**Selecting from films that contain zinc by work function**

Which of the 13 films that contain zinc reaches a work function of 5.7 eV, within 0.1 eV, follows from calculations with PBEsol in Quantum ESPRESSO, run for one candidate at a time. The table below lists the mean nearest-neighbour distance for each candidate, taken from earlier calculations.

| candidate | crystal structure | film | mean nearest-neighbour distance (Å) |
|---|---|---|---|
| ZnCdO2(110) | P4/mmm | 4.5 Å | 2.139 |
| Mg3Zn2CdO6(10-10) | – | 10 Å, Cd at the surface | 2.062 |
| ZnPbPN(11-20) | P3m1 | 7.5 Å | 2.105 |
| ZnCu(110) | CsCl type | 8.2 Å | 2.521 |
| Mn2ZnNi(110) | P4/mmm | 8.2 Å | 2.457 |
| Zr2ZnAl2Ni(010) | C2/m | 5.7 Å | 2.557 |
| CaHfZnIr(110) | F-43m | 4.7 Å | 2.662 |
| Sc2ZnPb(110) | P4/mmm | 7.4 Å | 2.920 |
| MgZn2CdO4(010) | Amm2 | 3.9 Å | 1.941 |
| VZn2Au(110) | P4/mmm | 7.7 Å | 2.620 |
| ZnAu(10-10) | NiAs type | 10.2 Å | 2.581 |
| Zn2CdAgPt4(110) | – | 8 Å, Ag at the surface | 2.619 |
| SrZnCuGe2(100) | I-4m2 | 8.5 Å | 2.591 |

In earlier results for films that contain zinc, the work function is mostly smaller when the mean nearest-neighbour distance is larger. The candidates are chosen with this in mind.

The first result, for ZnCdO2(110), is 4.8 eV. The result falls short of the target. The search moves to a smaller mean nearest-neighbour distance and takes MgZn2CdO4(010) (1.941 Å), which gives 5.7 eV. With this match, the search concludes after two runs.